# Which strain along [001] under uniaxial stress gives ZrGeTe (P4/nmm) the density we want?

For ZrGeTe (P4/nmm), the aim is a density of 7.405 g/cm³, within 0.006 g/cm³. The question is what strain along [001] under uniaxial stress gets there, and r2SCAN+rVV10 calculations in the unnamed plane-wave code answer it. Here the choice is restricted: a run can be set up at -2.4, -1.2, 0, +1.2 and +2.4 %, but nowhere else.

A first calculation is made at 0 %. It returns 7.457 g/cm³.

It is well established that stretching a crystal usually lowers its density. Given that the current value is too high, +2.4 % is the natural next choice, and it yields 7.391 g/cm³.

With the target somewhere between the runs at 0 % and +2.4 %, a calculation at +1.2 % follows and yields 7.422 g/cm³.

Neither +1.2 % nor +2.4 % lands within the tolerance, although these neighbouring settings give results on either side of 7.405 g/cm³. The nearer one is +2.4 %, with 7.391 g/cm³. Interpolating in a straight line, the target would be reached at about +1.9 %.

Here are all of those runs side by side, in the order in which they were carried out.

```json
[
  {"strain (%)": 0, "density (g/cm³)": 7.457},
  {"strain (%)": 2.4, "density (g/cm³)": 7.391},
  {"strain (%)": 1.2, "density (g/cm³)": 7.422}
]
```